Finding the share of Cd replaced by Zn that gives CdTe (zinc blende) the wanted maximum zone-centre vibration frequency

So here's the problem: for CdTe (zinc blende), what share of Cd replaced by Zn gives a maximum zone-centre vibration frequency of 172.9 cm⁻¹, to within 0.8 cm⁻¹? We'll work it out with PET-MAD-S 1.6 calculations in UPET. Runs exist for 0, 25, 50, 75 and 100 %. Those are the only settings we can pick from.

We start at 0 % and get 138.9 cm⁻¹.

So the opening run was at the edge of the range, and it gave too low a value. There is no room to go further out, which means every remaining candidate is on one side. We take 50 % next and get 172.5 cm⁻¹.

This is close enough to the target of 172.9 cm⁻¹, and we can stop.